Which biaxial strain in the (0001) plane gives GaAlP2 (R3m) a density of 3.136 g/cm³? We accept any result within 0.008 g/cm³. To find out, we run PBEsol calculations in VASP. Only the following settings can be chosen for a run: 0, +1.2, +2.4 and +3.6 %.

Our starting point is 0 %. There the calculation gives 3.246 g/cm³. The current value is too high. Here the physics helps, since stretching a crystal usually lowers its density. The next setting is therefore +2.4 %. It gives 3.133 g/cm³. This result is within the tolerance. No more runs are needed.